We searched 13 crystals of four elements for one with a bulk modulus of 214.98 GPa (within 7.00 GPa). Candidates were calculated one after another with MACE-MPA-0+D3(BJ) in MACE 0.3.16. From earlier calculations we had the following values of volume per atom for the candidates.

<table>
<tr><th>candidate</th><th>structure</th><th>volume per atom (Å³)</th></tr>
<tr><td>Al3Ga5In2N10</td><td>Pm</td><td>9.734</td></tr>
<tr><td>YSc2In3N6</td><td>C2/m</td><td>12.513</td></tr>
<tr><td>ScTa2InO8</td><td>P2</td><td>12.034</td></tr>
<tr><td>ZrHfGe2O8</td><td>I-4</td><td>10.546</td></tr>
<tr><td>TiSnSeS3</td><td>P3m1</td><td>21.615</td></tr>
<tr><td>LaLu5Sc2O12</td><td>Cm</td><td>13.175</td></tr>
<tr><td>MgCu2GeTe4</td><td>I-4</td><td>28.082</td></tr>
<tr><td>MgZnSn2O6</td><td>R3</td><td>11.548</td></tr>
<tr><td>CaAgPO4</td><td>Cmcm</td><td>13.005</td></tr>
<tr><td>In2CuAgS4</td><td>P-4m2</td><td>22.675</td></tr>
<tr><td>MnZnPCl</td><td>R3m</td><td>21.978</td></tr>
<tr><td>ZrTiSe2S2</td><td>P3m1</td><td>21.580</td></tr>
<tr><td>Mg3Zn2CdO6</td><td>P3m1</td><td>12.648</td></tr>
</table>

For crystals of four elements, earlier results indicated that the bulk modulus is mostly lower where the volume per atom is larger. The choice was guided by this. The first candidate was MnZnPCl, and its bulk modulus came out as 31.26 GPa. The result fell short of the target, so we went to Al3Ga5In2N10, whose volume per atom of 9.734 Å³ is smaller. It gave 223.98 GPa. The last two results, on a straight line, pointed to a volume per atom of about 10.306 Å³. Among those left, ZrHfGe2O8 (10.546 Å³) was nearest. Its result was 219.57 GPa. This was the crystal we were looking for, so the search ended after three runs.